## Finding the pressure that gives AlRh (CsCl type) a chosen longitudinal speed of sound

Which pressure gives AlRh (CsCl type) a longitudinal speed of sound of 6.64 km/s, within 0.01 km/s? To find out, we calculate the longitudinal speed of sound with PBEsol in Quantum ESPRESSO at several settings. The choice is restricted to 0, 1.5, 3 and 6 GPa, since these are the only settings at which a run can be made.

We begin at 0 GPa and obtain 6.50 km/s. An extreme setting was used first, and it produced a value below what we want. The search can only go one way from there. The next run, with 3 GPa, gives 6.64 km/s. This result lies within the tolerance, which completes the search.